Finding the biaxial strain in the (001) plane at which TiSi2O6 (C222) has the desired volume per atom

Calculations with PBEsol, run in CP2K, are used to find the biaxial strain in the (001) plane that gives TiSi2O6 (C222) a volume per atom of 15.539 Å³ within 0.020 Å³. Only the settings -2, -1, 0, +1 and +2 % are available for runs.

A first run is made at +1 %. It gives 15.922 Å³. It is known that stretching a crystal usually gives it more volume. With the current value too high, this points to 0 % as the next setting, which gives 15.805 Å³.

A straight line through the last two runs reaches the target at about -2.3 %. The nearest setting available is -2 %, which gives 15.549 Å³. This meets the target: at -2 %, the value is 15.549 Å³. In all, three runs were made.